## Selecting one of the crystals that contain copper by its formation energy

Among 14 crystals that contain copper, I searched for one whose formation energy equals -1.9656 eV/atom to within 0.0400 eV/atom, using SevenNet-0 calculations in SevenNet, one candidate at a time. For reference, the candidates and their mean nearest-neighbour distance, known from earlier calculations, are:

```json
[
  {"candidate": "In2Cu3Bi", "structure": "Amm2", "mean nearest-neighbour distance (Å)": 2.693},
  {"candidate": "NiCuPt2", "structure": "P-6m2", "mean nearest-neighbour distance (Å)": 2.672},
  {"candidate": "Hf2Cu3", "structure": "P4/nmm", "mean nearest-neighbour distance (Å)": 2.696},
  {"candidate": "AlCu3", "structure": "Pmmm", "mean nearest-neighbour distance (Å)": 2.572},
  {"candidate": "MnCuTe2", "structure": "R-3m", "mean nearest-neighbour distance (Å)": 2.775},
  {"candidate": "Ba2LuCu3O6", "structure": "P4/mmm", "mean nearest-neighbour distance (Å)": 2.082},
  {"candidate": "Ni2CuSn", "structure": "Ama2", "mean nearest-neighbour distance (Å)": 2.552},
  {"candidate": "Al2Cu2Ag2Au3", "structure": "P3m1", "mean nearest-neighbour distance (Å)": 2.652},
  {"candidate": "In5Ni4Cu", "structure": "P4/m", "mean nearest-neighbour distance (Å)": 2.709},
  {"candidate": "Al5CoNi3Cu", "structure": "P4mm", "mean nearest-neighbour distance (Å)": 2.493},
  {"candidate": "AlCoCu", "structure": "P3m1", "mean nearest-neighbour distance (Å)": 2.507},
  {"candidate": "Al2NiCu", "structure": "P3m1", "mean nearest-neighbour distance (Å)": 2.494},
  {"candidate": "Na2CuAuO4", "structure": "Amm2", "mean nearest-neighbour distance (Å)": 2.010},
  {"candidate": "MnCu3", "structure": "Cmmm", "mean nearest-neighbour distance (Å)": 2.576}
]
```

For crystals that contain copper, earlier calculations show that the formation energy mostly rises with the mean nearest-neighbour distance: a larger mean nearest-neighbour distance usually comes with a higher formation energy. This guided my choice.

1. For the first candidate, In2Cu3Bi, the calculation gives 0.1432 eV/atom.
2. Because this is too high, I picked Ba2LuCu3O6 next, with a smaller mean nearest-neighbour distance (2.082 Å). The calculation yields -1.9425 eV/atom.

With this result, the crystal meets the target value -1.9656 eV/atom, and no further candidates were needed.